Calculations with PBEsol0 in VASP 6.6.1 are used to track down the strain along [0001] under uniaxial stress at which the band gap of ScInN2 (R-3m) comes to 3.73 eV, allowing a margin of 0.01 eV. The crystal structures used here had previously been brought to equilibrium with PBE. Because runs can only be performed at -0.75, 0, +0.75 and +1.5 %, the question comes down to choosing among these settings.

At +1.5 %, the opening run comes out at 3.54 eV. Since the opening run was already at an extreme setting and fell short, the search could only move in one direction from there. It turned next to 0 %, which yields 3.71 eV. Heading the right way but not yet far enough, the search pushes on to −0.75 %, where the result is 3.78 eV. Settings −0.75 % and 0 % sit next to each other in the available range, and the target of 3.73 eV falls between their results. Neither is close enough to count, however. The best that can be offered is 0 %, which gives 3.71 eV, together with a linear estimate of about −0.21 % for where the target would be reached.